The biaxial strain in the (0001) plane required for a chosen minimum direct gap in Zn2GeSnO6 (R3)

At which biaxial strain in the (0001) plane does the minimum direct gap of Zn2GeSnO6 (R3) come to 1.126 eV, to within 0.009 eV? We answer this question with PBE calculations in VASP. Only the settings -1.5, -0.75, 0, +0.75 and +1.5 % may be used for runs. Intermediate values are not accessible.

The calculation at 0 %, our starting point, gives 1.183 eV. This value is too high. One run alone cannot show which way to go, so we next calculate at -1.5 %, with the result 1.262 eV.

A linear estimate from the last two results places the target near +1.08 %. We therefore run at +0.75 %, the nearest setting available, and obtain 1.131 eV. This agrees with the target within the tolerance, and the search concludes.